To determine which of 11 crystals of space group P1 has a band gap of 0.32 eV (tolerance 0.08 eV), successive PBEsol calculations were performed in Quantum ESPRESSO 7.5, one candidate at a time. The mean atomic mass of every candidate is known in advance and is given in the following table.

```
candidate      mean atomic mass (u)
ScGa2InN4                      44.4
Al3Ga2InAs3P3                  54.4
Al4In6SbAs8P                   77.4
CdHg5Te6                      156.7
GeSnSeS3                       61.1
Sc2Al2GaInN6                   34.4
In5SbAs3P                      95.2
TaNbTeSe7                      95.4
Ta2SbAsO8                      57.2
Ga2In4Sb3AsP2                  91.7
Ge3Se4O2                       62.9
```

In previous work on crystals of space group P1, crystals with a higher mean atomic mass were found for the most part to have a smaller band gap. This observation informed the order in which candidates were examined.

The initial candidate was ScGa2InN4, whose band gap came out at 1.66 eV. To lower the value, a candidate with a higher mean atomic mass was selected. TaNbTeSe7, with 95.4 u, gave 0.00 eV. Linear estimation from the two most recent results points to a mean atomic mass of about 85.6 u. Among the remaining crystals, Ga2In4Sb3AsP2, with 91.7 u, is closest and gave 0.00 eV. The result lies below the target. The next candidate, Al4In6SbAs8P, has a lower mean atomic mass (77.4 u) and gave 0.38 eV. As the value lies within the tolerance, this is the crystal sought, found after four runs.